How the mean nearest-neighbour distance of HfTe2 (CdI2 type) depends on strain along [1-100] under uniaxial stress: status of the search

My target is a mean nearest-neighbour distance of 2.8490 Å for HfTe2 (CdI2 type), with a tolerance of 0.0010 Å. I vary the strain along [1-100] under uniaxial stress and calculate each setting with PBE+D3(BJ) in VASP. I can only run calculations at the following settings: -4.5, -3, -1.5 and 0 %.

My first calculation was at 0 %. The result is 2.8696 Å. The value so far was too high. Since stretching a crystal usually moves its atoms apart, I moved to -3 %, on the side this points to, and obtained 2.8496 Å. With that, the target of 2.8490 Å is met within the tolerance, after two runs in total.